### Locating a crystal with a given density of states near the Fermi level among crystals that contain gallium

We search 14 crystals that contain gallium for a density of states near the Fermi level of 0.51 states/eV per atom, with a tolerance of 0.02 states/eV per atom, calculating one candidate at a time with PBEsol in Quantum ESPRESSO 7.5. The table below lists the mean nearest-neighbour distance of every candidate, taken from earlier calculations.

| candidate | structure | mean nearest-neighbour distance (Å) |
|---|---|---|
| Nb6GaPb | Pm-3 | 2.61 |
| TiGa | P4/mmm | 2.77 |
| GaSbAsN | P3m1 | 2.23 |
| GaCuSe2 | P4/mmm | 2.58 |
| ScGaPd2 | Heusler | 2.72 |
| Al2Ga2Sb3N | P-4m2 | 2.44 |
| GaBiN2 | R-3m | 2.28 |
| NbGa2 | P6/mmm | 2.63 |
| GaBAsP | P3m1 | 2.15 |
| CaGa2 | R-3m | 2.78 |
| GaTlAg2O4 | P-3m1 | 2.08 |
| Ga2SbN | P-4m2 | 2.22 |
| Ga3SbP2 | P3m1 | 2.41 |
| CsGaRu2O6 | P4/mmm | 1.96 |

In earlier results for crystals that contain gallium, crystals with a larger mean nearest-neighbour distance have usually had a higher density of states near the Fermi level. The search makes use of this trend.

For GaCuSe2, the first candidate, the calculated density of states near the Fermi level is 0.40 states/eV per atom. To bring the value up, we pick a crystal with a larger mean nearest-neighbour distance: NbGa2, at 2.63 Å. This gives 0.51 states/eV per atom. As this falls within the tolerance, the search ends with this crystal, after two runs in total.